Calculations with MACE-MPA-0 in MACE were used to find the pressure at which Sr2TiPbO6 (Amm2) has a lattice parameter c of 5.669 Å, within 0.020 Å. Calculations are available only at 0, 3, 6, 9 and 12 GPa.

The starting point was 0 GPa, which gave 6.034 Å. So far the result is too high. It is known that pressure usually shortens the lattice parameters. The search therefore moves to 6 GPa. There the value is 5.812 Å. From the last two runs, a linear estimate puts the target at about 9.9 GPa. The run at the nearest setting, 9 GPa, yielded 5.739 Å. Drawing a straight line through the last two results gives about 11.9 GPa for the target. The closest setting available, 12 GPa, gave 5.678 Å. This meets the tolerance. In total, the search required four runs.